Finding the biaxial strain in the (0001) plane that gives Si5SnC6 (P3m1) a target band gap

The aim of this search is to find the biaxial strain in the (0001) plane at which the band gap of Si5SnC6 (P3m1) reaches 1.718 eV, within 0.020 eV. Each run is a GFN1-xTB calculation in tblite 0.8.0. Calculations are possible at -2.4, -1.6, -0.8 and 0 %. Settings in between these values are not covered.

The starting point is 0 %, and the result there is 1.836 eV. The first run used the setting at one end of the available range, and its result was too high. Only settings on one side of it remain, so the next run uses -0.8 %, which gives 1.764 eV. From the last two runs, a linear estimate puts the target at about -1.31 %. The run is made at -1.6 %, the nearest available setting, and gives 1.682 eV. At this point the search stops with no match. The results for -1.6 % and -0.8 % enclose the target of 1.718 eV, but both lie outside the tolerance, and no setting exists between them. The closest result belongs to -1.6 %, which gives 1.682 eV. A straight line through the two results meets the target at about -1.25 %.